## Search over biaxial strain in the (010) plane for a chosen strain normal to the plane of AgHgAsS3 (Cc)

The question for this entry: at which biaxial strain in the (010) plane does the strain normal to the plane of AgHgAsS3 (Cc) reach 1.4 %, within 0.1 %? We answer it with SevenNet-0 calculations in SevenNet. Runs are possible only at -1.6, -0.8, +0.8 and +1.6 %.

Starting point: -0.8 %, which gives 0.7 %. The current result is too low. It helps to recall that a crystal that is stretched in a plane usually gets thinner across it. Following that, we moved to -1.6 %, with a result of 1.4 %. That meets the target of 1.4 % within the tolerance, so no further runs are needed.